# Finding the strain along [010] under uniaxial stress that gives Zr3HfN4 (C2/m) the wanted density

The aim is to find the strain along [010] under uniaxial stress at which Zr3HfN4 (C2/m) reaches a density of 8.78 g/cm³, to within 0.01 g/cm³. We use r2SCAN calculations, run in VASP. The settings we can compute are limited to 0, +0.8, +1.6 and +2.4 %.

The starting point is +2.4 %, with a result of 8.75 g/cm³. The value so far is too low. Since stretching a crystal usually lowers its density, the next setting to try is +0.8 %, which gave 8.81 g/cm³. A linear estimate based on the last two runs gives about +1.60 %. The closest available choice is +1.6 %, which yields 8.78 g/cm³. This is close enough to the target of 8.78 g/cm³, and the search ends after three runs.